Which of 14 crystals of two elements has a maximum zone-centre phonon frequency without LO shift of 189.79 cm⁻¹, within 10.00 cm⁻¹? We calculate maximum zone-centre phonon frequency without LO shift for one candidate at a time, at the PBE level with GPAW. Earlier calculations give the volume per atom of each candidate, as listed below.

```
candidate            volume per atom (Å³)
Zn2Pb (cubic Laves)                20.896
AlCo (CsCl type)                   11.662
SiSn (P3m1)                        27.765
NbBi (I4_1md)                      23.195
BeTe (wurtzite)                    22.703
AgCl (wurtzite)                    27.780
TiC (zinc blende)                  13.222
Si5Ge (Pmma)                       21.018
TaS4 (P4/mcc)                      19.167
SnC (zinc blende)                  16.375
FeRh (CsCl type)                   13.700
SrS (rock salt)                    27.820
VO2 (fluorite)                      9.008
CdSb2 (Pna2_1)                     36.750
```

The choice of candidates relies on a trend from earlier results for crystals of two elements: a larger volume per atom mostly goes with a lower maximum zone-centre phonon frequency without LO shift.

Starting with AlCo yields 328.36 cm⁻¹. A larger volume per atom is needed, and SnC (16.375 Å³) is calculated next, returning 540.62 cm⁻¹. The result for SnC moved away from the target, against the rule of thumb, so volume per atom is not the only factor. The search continues. Since the value is too high, CdSb2 is tried next, having a larger volume per atom of 36.750 Å³. It yields 173.79 cm⁻¹. Next is SrS, whose volume per atom of 27.820 Å³ is smaller. Its result is 173.57 cm⁻¹. For SrS, the value departs from the target despite the guidance from volume per atom. Other factors evidently matter, and the search goes on. A smaller volume per atom is needed, and SiSn (27.765 Å³) is calculated next, returning 436.25 cm⁻¹. Next is AgCl, whose volume per atom of 27.780 Å³ is larger. Its result is 191.20 cm⁻¹. This identifies the crystal sought, which concludes the search.